## A survey of films that contain aluminium for a chosen electron affinity

To find which of 9 films that contain aluminium reaches an electron affinity of 1.543 eV within 0.080 eV, the candidates are calculated one after another with VASP at the HSEsol level. The geometries entering these calculations stem from an earlier relaxation with PBE. The table below lists the band gap of each candidate, taken from earlier calculations.

| candidate | crystal structure | film | band gap (eV) |
|---|---|---|---|
| Al5As3P2(11-20) | R3m | 8.0 Å | 1.88 |
| YScAlInN4(010) | Cm | 8.8 Å | 2.24 |
| Al2S3(10-11) | R-3c | 7.5 Å | 3.61 |
| AlN(10-10) | wurtzite | 13.6 Å | 3.87 |
| ScAlN2(001) | – | 9 Å, Al at the surface | 1.51 |
| Al2O3(0001) | R-3c | 8.8 Å | 6.31 |
| AlGa2As3(100) | I-4m2 | 6.1 Å | 0.91 |
| MgAlGaO4(11-20) | R3m | 6.3 Å | 4.05 |
| LaAlCu2O4(11-20) | – | 8 Å, Al at the surface | 3.50 |

For films that contain aluminium, earlier results show that the band gap and the electron affinity mostly move in opposite directions, with a larger band gap usually coinciding with a smaller electron affinity, and the search made use of this. The first calculation, for AlGa2As3(100), returns 4.713 eV. Because the last value is too high, MgAlGaO4(11-20) is chosen next for its larger band gap of 4.05 eV, yielding 3.318 eV. Too high a result leads next to Al2O3(0001), whose band gap of 6.31 eV is larger, and the calculation gives 1.577 eV. The crystal thus satisfies the requirement, and the search concluded after three runs.